We search for the biaxial strain in the (11-20) plane that brings the minimum direct gap of ZnHgS2 (P3m1) to 0.400 eV, within 0.006 eV, using PBEsol calculations in VASP 6.6.1. Only the settings -1, 0, +1 and +2 % are accessible to the calculations.

Starting at 0 %, the result is 0.386 eV. The value is too low. With a single run the direction is unclear, so a second run is made at +2 %. It gives 0.213 eV. That step led away from the target. Reversing to -1 % gives 0.402 eV. The result meets the target of 0.400 eV within tolerance, so the search stops here, after three runs. Exactly 0.400 eV corresponds, by interpolation, to about -0.88 %.